The target is a volume per atom of 11.404 Å³ for Ga2O3 (C2/m), within 0.040 Å³, and the setting to be found is the biaxial strain in the (001) plane. All runs use PET-OMat-S in UPET 0.3.1. The available settings are limited to -2.4, -1.2, 0, +1.2 and +2.4 %, and no runs are possible between or beyond them.

The first run, at 0 %, gives 10.997 Å³. So far the result is too low. It is known that stretching a crystal usually gives it more volume, and this points to +1.2 % as the next setting. That run gives 11.194 Å³. From the last two runs, a linear estimate places the target near +2.5 %. The run at +2.4 %, the nearest available setting, gives 11.395 Å³. That result is close enough to 11.404 Å³, and the search stops.

The table below lists every run described above, in the order in which they were carried out.

| strain (%) | volume per atom (Å³) |
|---|---|
| 0 | 10.997 |
| 1.2 | 11.194 |
| 2.4 | 11.395 |